Target density for Ga2In3Sb4As (R3m): search over the biaxial strain in the (0001) plane

The density of Ga2In3Sb4As (R3m) is to be brought to 5.46 g/cm³, within 0.01 g/cm³, by choice of the biaxial strain in the (0001) plane. Runs at several settings are calculated with MACE-MPA-0 in MACE. Runs may be carried out at -2.4, -1.6, -0.8 and 0 %, and at no other settings.

The search is started at 0 %, where 5.35 g/cm³ results.

Because stretching a crystal usually lowers its density, a value that is too low indicates on which side the next setting should lie. The setting −1.6 % was taken and yielded 5.47 g/cm³.

Since the tolerance is satisfied, the search stops at this point, after two runs.

An exact 5.46 g/cm³ would be expected at about −1.467 %, as interpolated between the runs.